Screening crystals of three elements by volume per atom

The task: among 13 crystals of three elements, find one with a volume per atom of 28.4 Å³, within 0.7 Å³. Each candidate is calculated in turn with WC in SIESTA. Known beforehand is the mean atomic mass of each candidate:

```
candidate,mean atomic mass (u)
Pd2SiGe (Pmc2_1),78
BaTiO3 (R3m),47
CaSO4 (F-43m),23
FeNiB2 (Pmc2_1),34
Mn3Zn2O8 (C2/m),33
GaAlP2 (Pmc2_1),40
AgNbO3 (C2/m),50
In5As3P2 (Imm2),86
TaNbCo6 (P4/mmm),78
GePb2C (R3m),125
In4Sb3As (P-4m2),112
SiGe2Sn (Cm),73
Li2CuSb (F-43m),50
```

For crystals of three elements, earlier results help. When the mean atomic mass is higher, the volume per atom is mostly larger as well. The choice follows this trend. The search begins with SiGe2Sn. It gives 25.1 Å³. Below target, so the search turns to a higher mean atomic mass. In5As3P2 has 86 u and gives 27.6 Å³. This falls short. A higher mean atomic mass should help, so In4Sb3As is tried. Its mean atomic mass is 112 u, its result 33.3 Å³. After three runs, no match has turned up. The guiding rule, together with these results, places the wanted mean atomic mass between 86 u and 112 u. No candidate left to try lies inside that window. Of all the crystals computed, In5As3P2 came nearest, with 27.6 Å³.